Which of 13 sheets that contain tin has a minimum direct gap of 1.4 eV, within 0.1 eV? I calculate the minimum direct gap candidate by candidate with rev-vdW-DF2 in VASP.

The table below lists the mean nearest-neighbour distance of each candidate, taken from earlier calculations.

| candidate | form | mean nearest-neighbour distance (Å) |
|---|---|---|
| GeSnSe2S2 | single layer | 2.5301 |
| GeSnSb4Te8 | 2 layers | 3.0226 |
| BaSnPCl | single layer | 2.9018 |
| CdSnSeS | single layer | 2.6152 |
| Ge2Sn2TeSe3 | 2 layers | 2.7099 |
| SnSeS | 5 layers | 2.6550 |
| GeSn2Se6 | 2 layers | 2.6599 |
| PtSnSe3S | single layer | 2.5090 |
| HfSn2SeS5 | 2 layers | 2.5744 |
| SnPbNF | single layer | 2.3055 |
| SnO2 | 5 layers | 2.1164 |
| ZnSnS2 | 3 layers | 2.4411 |
| ZrSn2Se3S3 | 2 layers | 2.6125 |

Earlier results for sheets that contain tin show that those with a larger mean nearest-neighbour distance mostly have a smaller minimum direct gap. I use this to guide the choice of the next candidate. I start with CdSnSeS. Its minimum direct gap comes out as 1.0 eV. Too low. The next candidate has a smaller mean nearest-neighbour distance: ZnSnS2 (2.4411 Å). The result is 1.4 eV. This is the crystal sought. The search is complete.